A set Fermi velocity sought among crystals of space group F-43m that contain germanium

Task: find which of 10 crystals of space group F-43m that contain germanium had a Fermi velocity of 4.483 ×10⁵ m/s, within 0.200 ×10⁵ m/s. The Fermi velocity was calculated with PBEsol in VASP, one candidate at a time.

Values of volume per atom from earlier calculations, one per candidate:

```
candidate	volume per atom (Å³)
Li2AuGe	14.50
Fe2CoGe	11.17
LiCd2Ge	19.03
MnFeCoGe	11.15
MnNiRhGe	12.69
Zn2AuGe	16.43
ZnCd2Ge	19.41
MnNiPdGe	13.11
Ag2HgGe	18.51
MnNiPtGe	13.30
```

For crystals of space group F-43m that contain germanium, earlier results showed volume per atom and Fermi velocity rising together: where the volume per atom was larger, the Fermi velocity was mostly higher as well. The candidates were chosen accordingly. First candidate: ZnCd2Ge. Its Fermi velocity came out as 9.697 ×10⁵ m/s. Since the value was too high, the next candidate needed a smaller volume per atom. MnNiPtGe, at 13.30 Å³, was run and gave 4.561 ×10⁵ m/s. The value fell within the tolerance, so the search ended with this crystal.